### On the pressure required for a prescribed volume per atom of ZrSiC2 (R3m)

Calculations with PET-MAD-S 1.6+D3(BJ) in UPET 0.3.1 are used to find the pressure at which the volume per atom of ZrSiC2 (R3m) is 12.9 Å³, within 0.1 Å³. Within the present scheme, calculations are possible exclusively at 0, 5, 10 and 20 GPa.

At 0 GPa, the first calculation yields 13.3 Å³.

The current value is too high. It is known that pressure lowers the volume per atom. The search therefore moves to 10 GPa, which yields 12.5 Å³.

A straight line through the last two runs reaches the target at about 5.0 GPa. The nearest available setting, 5 GPa, gives 12.9 Å³.

Since this is within the tolerance, the search terminates here, having required three runs.

The table below lists every run from the preceding description, ordered by time of execution.

```json
[
  {"pressure (GPa)": 0, "volume per atom (Å³)": 13.3},
  {"pressure (GPa)": 10, "volume per atom (Å³)": 12.5},
  {"pressure (GPa)": 5, "volume per atom (Å³)": 12.9}
]
```